## The pressure that gives HfWO5 (Pmn2_1) a chosen lattice parameter a

This entry finds the pressure at which the lattice parameter a of HfWO5 (Pmn2_1) reaches 3.8225 Å, within 0.0040 Å. Calculations with PET-MAD-S 1.6 in UPET 0.3.1 supply each value. Runs are possible at 0, 2.5, 5 and 10 GPa only.

Starting at 2.5 GPa, the calculation gives 3.8097 Å. The current value is too low. It is known that pressure usually shortens the lattice parameters. This points the search to 0 GPa, and the run there gives 3.8295 Å. The search ends without a match. The results for 0 GPa and 2.5 GPa, two adjacent settings, enclose 3.8225 Å but both miss the tolerance. Of the two, 0 GPa comes closest with 3.8295 Å. Interpolating linearly between them gives an estimate of about 0.9 GPa.